**Finding a target film height for NbPtS4 (single layer) by varying the biaxial strain in its plane**

Our question is simple to state: what biaxial strain in its plane brings the film height of NbPtS4 (single layer) to 2.799 Å, to within 0.010 Å? Calculations with PET-OMat-S in UPET 0.3.1 will tell us. Runs are available at 0, +1.2, +2.4 and +4.8 % and at no other settings.

Starting at 0 %, the calculation returns 2.834 Å. The value from the first run, made at the end of the range, is too high. The remaining settings all lie on one side, so +2.4 % comes next. It yields 2.723 Å.

A linear estimate from the last two runs points to about +0.8 %. The nearest setting available is +1.2 %, and there the result is 2.778 Å. None of the available settings gives a result within the tolerance. The target of 2.799 Å falls between the results for 0 % and +1.2 %, which are neighbours. The closest is +1.2 %, with 2.778 Å. Linear interpolation between the two results suggests the target would be met at about +0.8 %.

The runs described so far are summarised below, in the order in which they were done.

| strain (%) | height (Å) |
|---|---|
| 0 | 2.834 |
| 2.4 | 2.723 |
| 1.2 | 2.778 |